**Searching crystals that contain selenium for a target minimum direct gap**

There are 10 crystals that contain selenium to choose from. We want one with a minimum direct gap of 0.63 eV, give or take 0.05 eV. We calculate one candidate at a time with revPBE in GPAW 26.7.0. Before these calculations, the structures had been relaxed with a different method, PBE. The table below gives the known mean atomic mass of every candidate.

```
candidate   structure  mean atomic mass (u)
Pb2SeS           Pmm2                 131.4
Be3Cd3Se5S       P3m1                  65.9
MgHg3SeS3          Pm                 100.2
Mg3Se2S          P3m1                  43.8
Ge3TeSeS           Cm                  76.1
Lu2Se2S         P-6m2                 108.0
TiZnSeC           R3m                  51.1
MgCdSeS          P3m1                  61.9
Sc2Se2S         P-6m2                  56.0
Mg6TeSe5         P3m1                  55.7
```

I used a trend from earlier results for crystals that contain selenium. In these, a higher mean atomic mass mostly comes with a smaller minimum direct gap. For Pb2SeS, the first candidate, we get 0.49 eV. The result is below the target. The next candidate should have a lower mean atomic mass. We choose MgHg3SeS3, at 100.2 u. It gives 0.22 eV. With MgHg3SeS3, we got further from the target. This does not fit the rule of thumb. The mean atomic mass is only part of the story. The search continues. Since the result is too low, we look for a lower mean atomic mass. Ge3TeSeS has 76.1 u. Its result is 0.62 eV. This is within the tolerance of the target. So this is the crystal we were looking for.